Finding a suitable minimum direct gap among crystals that contain sulfur

Using PBEsol in VASP, we calculate the minimum direct gap of 11 crystals that contain sulfur one at a time until one reaches 2.39 eV, within 0.07 eV.

Earlier calculations provide the formation energy for all of the candidates, summarised in the table that follows.

```
candidate          formation energy (eV/atom)
ZnCd2Te2S (P3m1)                      -0.4318
ScCdPS (R3m)                          -0.8097
Sc2CS (R3m)                           -0.8485
RbScS2 (R-3m)                         -1.7702
MgSO4 (Pnma)                          -2.0757
Rb2Ni3S4 (Fmmm)                       -0.7718
Mg2CrSO8 (Amm2)                       -2.1366
Mg3Zn2Se2S3 (R3m)                     -1.1054
AlGaIn2S6 (P1)                        -0.6983
Mg7Se6S (Imm2)                        -1.2404
ScAl2GaS6 (R3)                        -1.1388
```

Earlier results for crystals that contain sulfur show that those with a higher formation energy mostly have a smaller minimum direct gap. This trend guides the choice among the candidates.

The search starts with Rb2Ni3S4, whose minimum direct gap is found to be 0.88 eV.

That falls short of the target, which points to a lower formation energy. The next candidate is ScAl2GaS6 (-1.1388 eV/atom), and it yields 1.57 eV.

A straight line through the last two results puts the target at a formation energy of about -1.5749 eV/atom. Among the remaining candidates, RbScS2 comes nearest, at -1.7702 eV/atom, and it gives 2.43 eV.

The search thus ends with this crystal, which matches the target of 2.39 eV within the tolerance. In total it took three runs.